Finding the biaxial strain in the (0001) plane that gives Be3Cd3Se5S (P3m1) the wanted minimum direct gap

For Be3Cd3Se5S (P3m1) we search for the biaxial strain in the (0001) plane that gives a minimum direct gap of 0.64 eV within 0.03 eV. Each run is a PBEsol+D3 calculation in SIESTA. The atomic positions and cell shapes used here were obtained earlier with PBE. Calculations can be done at -4.5, -3, -1.5 and 0 %, and at no other setting.

At 0 % the result is 1.02 eV. With the first run at an end of the range and its value too high, there is just one side left to search. Next in line is -1.5 %, giving 0.85 eV.

A straight line through the last two runs reaches the target at about -3.4 %. The nearest setting we can use is -3 %, and it gives 0.63 eV. That meets the target of 0.64 eV within the tolerance, so no further runs are needed.